The goal is a crystal with an effective electron mass of 0.19 mₑ, within 0.04 mₑ, from among 14 crystals that contain lead. Each candidate is computed separately using PBE in GPAW 26.7.0.

Values of the band gap from earlier calculations are given below for all candidates.

| candidate | structure | band gap (eV) |
|---|---|---|
| ScPb2SbO6 | Imm2 | 2.798 |
| LaAlPbO4 | I4mm | 2.357 |
| GePb2O6 | C222 | 0.747 |
| WMoPb4O10 | Cm | 3.002 |
| HfSi2PbN4O2 | P1 | 1.505 |
| BaHf2PbO6 | Amm2 | 3.597 |
| GePb2SeS2 | P3m1 | 0.471 |
| PbTe | rock salt | 0.779 |
| Pb2SeS | Imma | 0.318 |
| PbBIF4 | F-43m | 2.518 |
| FePb2H6 | Fm-3m | 0.845 |
| SnPb3F10 | Pmmm | 2.299 |
| SnPbBi2O6 | R-3 | 1.762 |
| MgHfTiPbO6 | R3m | 2.732 |

Previous results for crystals that contain lead relate the two properties. Those with a larger band gap mostly have a larger effective electron mass, and this directs the choice. The first candidate is FePb2H6. Its effective electron mass comes out as 0.68 mₑ. The result exceeds the target. The next candidate should have a smaller band gap, and Pb2SeS, at 0.318 eV, is chosen. It yields 0.16 mₑ. This is the crystal sought. The search ends after two runs.